Our question: among 9 crystals of space group C2, which one has a formation energy of -1.45 eV/atom, to within 0.06 eV/atom? Each candidate is calculated separately with PBE in VASP. The table below lists the volume per atom of each candidate, taken from earlier calculations.

| candidate | volume per atom (Å³) |
|---|---|
| Li4IrRuO6 | 9.218 |
| KLiTaNbO6 | 14.297 |
| TiMoN | 12.178 |
| HfTaSi2Ge2 | 16.227 |
| Ag6TeSI2 | 26.881 |
| SiSn2PbO8 | 14.146 |
| In2HgAs2Br2 | 35.267 |
| CsNiAs2Te7 | 36.172 |
| Hf4NbAlC6 | 11.958 |

Earlier results for crystals of space group C2 show that those with a larger volume per atom mostly have a higher formation energy. We can use this to guide our choice.

Our first calculation is for Hf4NbAlC6, with a result of -0.66 eV/atom.

We are above the target, so we go to Li4IrRuO6, whose volume per atom of 9.218 Å³ is smaller. This gives -1.48 eV/atom.

This crystal matches the target closely enough, and the search is complete.